Sought: a crystal among 12 sheets that contain selenium whose ionisation energy is 4.49 eV, within 0.09 eV. The ionisation energy is obtained with HSE06@PBE in GPAW 26.7.0, for one candidate at a time. The crystal structures had been relaxed with PBE before these calculations. Listed below, for each candidate, is the band gap as obtained in earlier calculations.

```
candidate       band gap (eV)
Zr2SeS3                  1.77
Ge4TeSe2S                1.47
Al3Se2S                  2.76
Bi2Se2O                  1.50
Bi3SbSe6                 1.20
Zr2Hf2Te3Se3S2           0.62
SiGeSn2Se2S6             1.20
Bi2Sb2Se5S               1.06
YGeSbSe4                 1.68
GaSb3Te4Se2              0.91
Ge4Te3Se                 1.28
Y2Se3                    3.01
```

For sheets that contain selenium, earlier results indicate that the band gap and the ionisation energy mostly rise together. Candidates were therefore chosen on this basis. The calculation for the first candidate, Ge4TeSe2S, yields 4.61 eV. Since the value is too high, a candidate with a smaller band gap is chosen. Ge4Te3Se (1.28 eV) gives 4.51 eV. The target 4.49 eV is thereby met, so this crystal was taken as the one looked for.